### Going through crystals that contain sulfur for one with the wanted density

We want a crystal with a density of 5.33 g/cm³, within 0.10 g/cm³, from a list of 13 crystals that contain sulfur. Method: optB88-vdW, program: CP2K, one candidate per run.

We already have the mean atomic mass for all candidates, listed here:

| candidate | mean atomic mass (u) |
|---|---|
| PtSnSeS3 (P3m1) | 81.49 |
| Hf2Se3S (P3m1) | 104.33 |
| ZrTiS4 (P-3m1) | 44.56 |
| Mo3Se5S (P3m1) | 79.42 |
| Al2Ag2SeS3 (C2) | 55.61 |
| TiSn2S6 (P-3m1) | 53.07 |
| BiSCl (Pnma) | 92.16 |
| TaSnS4 (P2/m) | 71.32 |
| Hf2WMoSe3S5 (Pm) | 86.17 |
| AlPS4 (I-4) | 31.03 |
| Sb3AsSeS2 (Cm) | 83.33 |
| V2WMoS8 (Pmm2) | 53.18 |
| HfSeS (R3m) | 96.51 |

In earlier results for crystals that contain sulfur, those with a higher mean atomic mass mostly showed a higher density. So we lean on the mean atomic mass when choosing.

Run 1 is HfSeS, and the density comes out as 6.75 g/cm³. Too high, so we chose TaSnS4, with a lower mean atomic mass of 71.32 u. It gives 5.27 g/cm³. That matches 5.33 g/cm³ within the tolerance, so this is our crystal.